Our aim is an in-plane stress of -0.7 GPa for ZnHgSeS (R3m), within 0.1 GPa. The setting to vary is the biaxial strain in the (0001) plane, and each run is a PBEsol calculation in GPAW 26.7.0. Runs can be done at -1, -0.5, +0.5 and +1 %, but not at any setting in between or beyond.

The search begins at +0.5 %, with a result of 0.5 GPa. The value we have is too high, and we know that more stretching needs more tensile stress. That points us to -1 %. This run gives -1.1 GPa.

A straight line through the last two runs reaches the target at about -0.62 %. The nearest available setting is -0.5 %, which gives -0.5 GPa. We stop here without a hit. The results for -1 % and -0.5 % bracket -0.7 GPa, and no setting lies between these two. Neither is within the tolerance. The closer one is -0.5 %, giving -0.5 GPa, and a straight-line estimate puts the target at about -0.67 %.